This search covers 13 films with (110) faces that contain nitrogen and targets a density of states near the Fermi level of 0.26 states/eV per atom within 0.03 states/eV per atom. The density of states near the Fermi level is calculated for each candidate in turn, with PBEsol in VASP.

For each candidate, the mean nearest-neighbour distance is already known from earlier calculations:

| candidate | crystal structure | film | mean nearest-neighbour distance (Å) |
|---|---|---|---|
| HfTiN(110) | Pmn2_1 | 8.0 Å | 2.072 |
| TiNbCN(110) | P4/mmm | 4.3 Å | 2.076 |
| Ti2NbN3(110) | I4/mmm | 6.4 Å | 2.045 |
| V2N(110) | I4_1/amd | 7.0 Å | 1.902 |
| WMoN(110) | I4_1md | 4.5 Å | 1.971 |
| Ga2AsN(110) | C2/m | 6.8 Å | 1.919 |
| ZrTiCN(110) | P4/mmm | 11.2 Å | 2.150 |
| HfTi2N3(110) | I4/mmm | 6.5 Å | 2.064 |
| TiVCN(110) | P4/mmm | 8.3 Å | 1.997 |
| InN(110) | rock salt | 6.6 Å | 2.213 |
| HfTi2N2O(110) | I4mm | 8.7 Å | 2.086 |
| HfN(110) | rock salt | 9.5 Å | 2.182 |
| Nb2VCN2(110) | I4/mmm | 4.3 Å | 2.098 |

Among films with (110) faces that contain nitrogen, a larger mean nearest-neighbour distance has mostly gone with a lower density of states near the Fermi level in earlier results. We use this to pick candidates.

1. The first result, for HfTiN(110), is 1.04 states/eV per atom.
2. To bring the value down, the search moves to a larger mean nearest-neighbour distance and takes HfN(110) (2.182 Å), which gives 0.40 states/eV per atom.
3. The last two results point, on a straight line, to a mean nearest-neighbour distance of about 2.206 Å. The nearest remaining crystal is InN(110), with 2.213 Å, giving 0.19 states/eV per atom.

The search ends without a hit. Going by the results so far and the rule we followed, the mean nearest-neighbour distance of the wanted crystal should lie between 2.182 Å and 2.213 Å. None of the untried candidates meets this. For reference, the nearest result was 0.19 states/eV per atom, for InN(110).